Calculations with vdW-DF in SIESTA 5.4.2 are used to find which of 16 crystals of three elements reaches an effective hole mass of 2.41 mₑ, within 0.10 mₑ. We go through the candidates one by one. The atomic positions and cell shapes had already been relaxed with r2SCAN. The present calculations start from those structures.

For every candidate, the band gap is already known from earlier calculations. Here they are.

| candidate | structure | band gap (eV) |
|---|---|---|
| ZrHfO4 | R-3m | 3.48 |
| LaNbS4 | C2/c | 0.56 |
| HfSiO4 | R-3m | 1.83 |
| YNbO4 | P-4m2 | 1.66 |
| YCrO3 | Pnma | 1.27 |
| Sc5GaN6 | C2/m | 0.38 |
| La3AlO6 | Amm2 | 3.12 |
| MgCd2Se3 | Cmc2_1 | 1.47 |
| HfSnO4 | R-3m | 2.39 |
| HfTiO4 | R-3m | 1.58 |
| ScCu3Se3 | R-3 | 0.87 |
| ZrPbN2 | P4/nmm | 0.86 |
| Ta3VO10 | P1 | 2.01 |
| ZrHf3O8 | P1 | 3.93 |
| ScInO3 | R32 | 3.11 |
| HfPbN2 | P4/nmm | 0.87 |

We can make use of earlier results for crystals of three elements. In those, the band gap and the effective hole mass mostly rise together, so a larger band gap points to a larger effective hole mass. Our first calculation is for ScCu3Se3. The effective hole mass is 0.33 mₑ. The value is below the target. We therefore choose HfSnO4, which has a larger band gap of 2.39 eV, and obtain 1.12 mₑ. Too low. To bring the value up, we move to a larger band gap. The next candidate is ZrHfO4 with 3.48 eV, and it gives 0.73 mₑ. With ZrHfO4 we moved away from the target, not toward it. The band gap is a guide, not a rule, so the search continues. We are below the target, so the next crystal should have a larger band gap. ZrHf3O8 fits, with 3.93 eV, and gives 2.48 mₑ. We are now within the tolerance, so this is the crystal the search was meant to find.